Target: a mean nearest-neighbour distance of 2.8656 Å for CdTe (rock salt), within 0.0090 Å. The share of Te replaced by Se is varied in PBEsol runs with VASP 6.6.1. Settings are limited to 0, 25, 50, 75 and 100 %.

Starting at 100 % gives 2.8178 Å. The opening run took the outermost setting and fell short of the target. This leaves a single direction open. Moving to 50 % gives 2.9153 Å. A straight line through the last two runs reaches the target at about 75 %. The nearest available setting, 75 %, gives 2.8689 Å. That is close enough to the target of 2.8656 Å, and the search stops after three runs.

All runs described above, in the order they were made:

```json
[
  {"share replaced (%)": 100, "mean nearest-neighbour distance (Å)": 2.8178},
  {"share replaced (%)": 50, "mean nearest-neighbour distance (Å)": 2.9153},
  {"share replaced (%)": 75, "mean nearest-neighbour distance (Å)": 2.8689}
]
```